## Which of the crystals that contain lead meets a target effective electron mass

Which of 8 crystals that contain lead has an effective electron mass of 0.177 mₑ, within 0.005 mₑ? The effective electron mass is calculated with PBEsol in VASP, one candidate at a time. The table below shows each candidate's band gap, as found in earlier calculations.

| candidate | band gap (eV) |
|---|---|
| Cd3HgPb2Te4Se2 (Cm) | 0.733 |
| Sr2ZrPbO6 (Amm2) | 0.884 |
| BeCd2PbSe4 (Pmm2) | 0.684 |
| Mg4SiPbO8 (F-43m) | 1.719 |
| CsKPb2Br6 (P4/mmm) | 1.448 |
| TiSn2Pb3O9 (Pm) | 1.720 |
| HgPbSe2 (P3m1) | 0.325 |
| BaSrZrPbO6 (Pmmm) | 1.646 |

The choice is guided by a trend seen earlier for crystals that contain lead: those with a larger band gap tend to have a larger effective electron mass.

Candidate one is BaSrZrPbO6, and it gives 0.306 mₑ.

Too high, so the next pick has a smaller band gap. That is Sr2ZrPbO6, at 0.884 eV, and it comes out at 0.268 mₑ.

The result is above the target. Moving to a smaller band gap, we try HgPbSe2 (0.325 eV), which gives 0.124 mₑ.

Joining the last two results with a straight line suggests a band gap near 0.531 eV. Among those left, BeCd2PbSe4 is nearest with 0.684 eV. It comes out at 0.178 mₑ.

This crystal meets the target, so the search is done.